Using PBEsol in FLEUR, we search for the pressure that gives ZnCrFeHg (P4mm) a maximum atomic spin moment of 2.94 μB, within 0.01 μB. At settings other than 0, 2, 4, 6 and 8 GPa, no runs could be done.

The search begins at 8 GPa, and the result there is 2.82 μB. With the first run at the limit of the range and its value too low, only the settings on the far side were left to try. 6 GPa came next and gave 2.86 μB. A linear estimate from the last two runs puts the target at about 2.0 GPa, so the next run is at 2 GPa, the nearest setting available. It gives 2.94 μB. This meets the target within the tolerance, which ended the search.